PET-OMAD-S calculations in UPET are run on 9 crystals of space group P3m1 that contain selenium, one at a time, until one shows a mean nearest-neighbour distance of 2.3146 Å within 0.0200 Å.

The following table gives the mean atomic mass, already known, for each candidate.

\begin{tabular}{lr}
\hline
candidate & mean atomic mass (u) \\
\hline
Mg2Zn2Cd2Se5S & 69.3 \\
Zn4SeS3 & 54.6 \\
Cd3TeSeS & 96.0 \\
Zn2BeSeS2 & 47.1 \\
LiBSe2 & 43.9 \\
Zn2Cd4Te3Se3 & 100.0 \\
Ge3TeSeS & 76.1 \\
MgBeSe2 & 47.8 \\
Zn2HgTeSe2 & 102.8 \\
\hline
\end{tabular}

The choice follows a trend from earlier results for crystals of space group P3m1 that contain selenium: where the mean atomic mass is higher, the mean nearest-neighbour distance is mostly larger as well. The first calculation, for Ge3TeSeS, gives a mean nearest-neighbour distance of 2.6915 Å. The last result is above the target, so LiBSe2 follows, whose mean atomic mass of 43.9 u is lower. It yields 2.0963 Å. By a linear estimate, the target corresponds to a mean atomic mass of about 55.7 u. The next candidate is Zn4SeS3, nearest at 54.6 u, which gives 2.3317 Å. That matches the target of 2.3146 Å, and the search among the crystals stops here.